Sought is the biaxial strain in the (001) plane at which ZrO2 (P4_2/nmc) has a minimum direct gap of 4.229 eV (within 0.030 eV). Calculations with RPBE in PySCF 2.15.1 are used for this. All structures had been relaxed beforehand, with PBE. The runs are restricted to -1.5, 0, +1.5 and +3 %.

The first run is made at +3 %, and 3.660 eV is obtained.

Too low a value was returned by the first run, made at an extreme setting. This left settings on a single side, of which +1.5 % was taken next. It gave 3.967 eV.

From a straight line through the last two results, the target is expected near +0.2 %. The run is made at 0 % and gives 4.215 eV.

The target of 4.229 eV is met at 0 %, with 4.215 eV. Three runs were needed.